At which strain along [11-20] under uniaxial stress does the uniaxial stress of La (hcp) reach -0.81 GPa, within 0.09 GPa? We answered this with calculations using r2SCAN+D3(BJ) in VASP. The available runs are restricted to -2.4, -1.2, +1.2 and +2.4 %, and intermediate settings were not computed.

A first calculation at -1.2 % yields -0.45 GPa. So far the result is too high. Because more stretching needs more tensile stress, the search continued with -2.4 % and obtained -0.84 GPa. The result falls within the tolerance, so no further runs are needed. In total the search took two runs.